### Which pressure gives the target lattice parameter c in BaCa2Ti3O9 (Cmmm)

At which pressure does the lattice parameter c of BaCa2Ti3O9 (Cmmm) reach 3.880 Å, to within 0.002 Å? Calculations with r2SCAN in VASP answer this. Calculations are limited to 0, 1.5, 3, 4.5 and 6 GPa.

The search begins at 0 GPa, which gives 3.904 Å. 3 GPa is tried next because the value so far is too high and pressure usually shortens the lattice parameters. The result is 3.883 Å. The step was in the right direction but fell short. A run at 4.5 GPa gives 3.874 Å. Closest result: 3 GPa, at 3.883 Å. It is still outside the tolerance. The target of 3.880 Å falls between the results for the neighbouring settings 3 GPa and 4.5 GPa, and a straight line between them reaches it at about 3.5 GPa. No setting fits.